This section follows a search for the strain along [001] under uniaxial stress that brings the density of YBi2ClO4 (P4/mmm) to 7.39 g/cm³, with a tolerance of 0.01 g/cm³, based on PET-MAD-S 1.6 runs in UPET. Runs are available at 0, +0.75, +1.5 and +2.25 % and at no other settings, which means the setting in question can only be one of these.

At 0 %, the first value obtained is 7.52 g/cm³.

It is known that stretching a crystal usually lowers its density. With the current value too high, this pointed the search toward +1.5 %, and the run there gave 7.44 g/cm³.

A straight line through the last two runs reaches the target at about +2.44 %, so the nearest available setting, +2.25 %, is taken next and gives 7.39 g/cm³.

The result is within the tolerance of the target, which concludes the search.